Finding the pressure that gives AlPd (CsCl type) a target mean nearest-neighbour distance

The aim of this search is to find the pressure at which the mean nearest-neighbour distance of AlPd (CsCl type) reaches 2.5999 Å, within 0.0040 Å. Each run is an rSCAN calculation in GPAW 26.7.0. No run can be made at settings other than 0, 5, 10 and 20 GPa.

The search starts at 0 GPa, where the result is 2.6453 Å. A result that is too high can be corrected with a known relation, namely that pressure usually brings the atoms closer together. Following it, the search continues at 10 GPa, which gives 2.5993 Å.

The search is complete after two runs, because this value is within the tolerance. If the results are interpolated, the setting for exactly 2.5999 Å comes out at about 9.87 GPa.